Find one of 9 crystals that contain tellurium whose volume per atom is 30.53 Å³, within 0.30 Å³. You compute the candidates one after another using PET-MAD-S 1.6+D3(BJ) in UPET. The table gives the mean atomic mass, already known, for every candidate.

| candidate | structure | mean atomic mass (u) |
|---|---|---|
| AlGaAg2Te4 | I-4 | 102.86 |
| Zn2BeHg3Te6 | Cm | 125.60 |
| HgZnTe2 | R3m | 130.29 |
| Mo2TeS3 | P2_1/m | 69.28 |
| Bi2Sb2Te3Se3 | Pm | 128.12 |
| Ga4TeSe3 | P-3m1 | 80.43 |
| Bi3SbTe5Se | Pm | 146.57 |
| Ga2TeSe | P6_3mc | 86.50 |
| HgCdTe2 | R3m | 142.05 |

Past results for crystals that contain tellurium guide the search. In these crystals a higher mean atomic mass mostly means a larger volume per atom.

AlGaAg2Te4 comes first, with a volume per atom of 30.15 Å³. Since the value falls short of the target, Zn2BeHg3Te6 comes next, with a higher mean atomic mass of 125.60 u. It gives 30.28 Å³. The value is close enough to 30.53 Å³, so this crystal is the answer.